## Target maximum zone-centre phonon frequency without LO shift in crystals of space group P3m1

Using r2SCAN in the unnamed code, the maximum zone-centre phonon frequency without LO shift is calculated for candidates from 11 crystals of space group P3m1 in turn until one lies within 10.0 cm⁻¹ of 358.3 cm⁻¹. Earlier calculations give the mean nearest-neighbour distance for every candidate, as shown in the following table.

| candidate | mean nearest-neighbour distance (Å) |
|---|---|
| Cu2AgRu | 2.579 |
| Sr4AlGa3Si4H4 | 2.101 |
| AlIn2Sb2As | 2.645 |
| AlGaBiP | 2.470 |
| Zn3HgTe2Se2 | 2.554 |
| Zn6Te3Se2S | 2.485 |
| GeSn2C | 2.328 |
| In6Sb2AsP3 | 2.619 |
| Cd3HgSe4 | 2.659 |
| AlGa2AsP2 | 2.380 |
| CdHg2Te2Se | 2.760 |

The candidates are crystals of space group P3m1. For such crystals of space group P3m1, earlier results link a larger mean nearest-neighbour distance with a lower maximum zone-centre phonon frequency without LO shift in most cases. The choice relies on this link.

1. The first candidate is Zn3HgTe2Se2, with a maximum zone-centre phonon frequency without LO shift of 219.7 cm⁻¹.
2. Since the value is below the target, a crystal with a smaller mean nearest-neighbour distance is chosen next. This is AlGaBiP (2.470 Å), which gives 361.4 cm⁻¹.

The result matches the target of 358.3 cm⁻¹ within the tolerance, so this crystal is the one sought.